Calculations with EAM in LAMMPS 22 Jul 2025 are used to identify which of 10 crystals of space group C2/m reaches a density of 18.845 g/cm³, within 0.200 g/cm³. The candidates are treated one at a time.

The mean atomic mass is already known for each candidate and is listed in the following table.

\begin{tabular}{lr}
\hline
candidate & mean atomic mass (u) \\
\hline
Co2Cu2Ag & 70.57 \\
Au3Pt & 196.50 \\
NiCu7 & 62.94 \\
Ag2Pd & 107.39 \\
Fe7Ni & 56.20 \\
Cu4Ag & 72.41 \\
AlPb & 117.09 \\
Ta4Co7Cu & 99.99 \\
Ni2Mo3 & 81.05 \\
Ni4Pt & 85.97 \\
\hline
\end{tabular}

Among crystals of space group C2/m, previous calculations indicate that a higher mean atomic mass usually goes with a higher density. This trend informs which candidate to examine next.

Calculated first, Ni4Pt has a density of 12.596 g/cm³. Too low, then. Moving to a higher mean atomic mass leads to Au3Pt (196.50 u), for which the calculation returns 18.712 g/cm³. This crystal fulfils the requirement, and no further candidates need to be examined.